**Matching a set minimum optical phonon frequency within a group of crystals that contain indium**

Calculations with r2SCAN in the unnamed plane-wave code search 12 crystals that contain indium for a minimum optical phonon frequency of 90.3 cm⁻¹, within 3.0 cm⁻¹. One candidate is calculated at a time.

For each candidate, the mean nearest-neighbour distance was calculated earlier. These values appear below.

```
candidate,mean nearest-neighbour distance (Å)
YSc3InN5 (R3m),2.29
Ga2In3P5 (Imm2),2.42
AlGa2InSb4 (Amm2),2.68
AlInAsP (R3m),2.48
AlInBN3 (P3m1),1.76
AlGa2InO6 (P-3m1),1.96
GaIn2Sb3 (I-4m2),2.76
Al2In2CoAu (R-3m),2.53
NaSrIn2 (Heusler),3.38
GaIn3Cd2O8 (R-3m),2.10
AlGaIn2Sb4 (P3m1),2.73
Al3GaInP5 (R3m),2.38
```

For crystals that contain indium, earlier results link a larger mean nearest-neighbour distance with a lower minimum optical phonon frequency in most cases. The choice of the next candidate followed this rule.

The first candidate is AlGa2InSb4. Its minimum optical phonon frequency is 37.5 cm⁻¹.

The result is too low. The next crystal, AlInBN3, has a smaller mean nearest-neighbour distance of 1.76 Å. It yields 102.2 cm⁻¹.

From the last two results, a linear estimate gives a mean nearest-neighbour distance of about 1.93 Å. The next candidate is AlGa2InO6, with 1.96 Å. It gives 101.5 cm⁻¹.

The result is above the target. So the next candidate has a larger mean nearest-neighbour distance: GaIn3Cd2O8, at 2.10 Å. It gives 89.7 cm⁻¹.

This crystal is the one sought. The search needed four runs in total.